### Finding the biaxial strain in the (001) plane at which ZrTiN2 (P4/mmm) reaches a target mean nearest-neighbour distance

To determine at which biaxial strain in the (001) plane the mean nearest-neighbour distance of ZrTiN2 (P4/mmm) comes to 2.2042 Å (within 0.0020 Å), we performed a series of LAK calculations with VASP. Runs can be carried out only at -2.4, -1.6, -0.8 and 0 %, with no intermediate settings.

The search starts at 0 % with a result of 2.2352 Å. With the current value too high, the choice of the next setting follows from the fact that stretching a crystal usually moves its atoms apart. Accordingly, -0.8 % is calculated next and yields 2.2229 Å. The last step went in the right direction but not far enough, so we continued further to -1.6 %, which gives 2.2050 Å. This value is within the tolerance, so the search ends after three runs.